Goal: a lattice parameter a of 4.2695 Å for AlIn2SbAs2 (P3m1), within 0.0050 Å, by choosing the pressure. Method: PBEsol, run in VASP. Only the settings 0, 1, 2 and 3 GPa are open to us.

The search starts at 2 GPa, which gives 4.2560 Å.

At this point the value is too low. A known fact helps here: pressure usually shortens the lattice parameters. It points the search toward 1 GPa. The value for 1 GPa is 4.2807 Å.

No available setting meets the target of 4.2695 Å. The neighbours 1 GPa and 2 GPa bracket it. Both results miss by more than the tolerance. The nearer one is 1 GPa, at 4.2807 Å. Between the two, a straight line crosses the target near 1.5 GPa.